To find the biaxial strain in the (001) plane for which the mean nearest-neighbour distance of Al2GaAs3 (Imm2) equals 2.4374 Å within 0.0010 Å, we run a series of GFN1-xTB calculations in tblite. Runs can be carried out at 0, +1, +2 and +3 % but not in between or beyond these settings.

Our first run is at +2 % and gives 2.4413 Å. So far the value is too high. Since stretching a crystal usually moves its atoms apart, the next run moves to the side that this points to, with 0 %, and gives 2.4285 Å. A linear estimate through the two most recent results points to about +1.4 %. At +1 %, the nearest setting available, we get 2.4349 Å. No available setting works here. The neighbouring settings +1 % and +2 % bracket the target of 2.4374 Å, yet both miss it by more than the tolerance. The closest result comes from +1 %, at 2.4349 Å. Drawing a straight line between the two results puts the target at roughly +1.4 %.